Goal for ZrTi3O8 (P-4m2): find the pressure that gives a mean nearest-neighbour distance of 1.955 Å, to within 0.002 Å. Runs are done in LAMMPS 22 Jul 2025 at the rigid-ion Morse level. Calculations are limited to 0, 4, 8, 12 and 16 GPa.

Beginning with 12 GPa, the value comes out at 1.933 Å. So far the value is too low. Known from physics: pressure usually brings the atoms closer together. Next run uses 8 GPa and gives 1.944 Å. The last two runs, joined by a straight line, put the target near 4.0 GPa. Next is 4 GPa, the nearest available, with 1.956 Å. That is within the tolerance of the target, so the search stops here.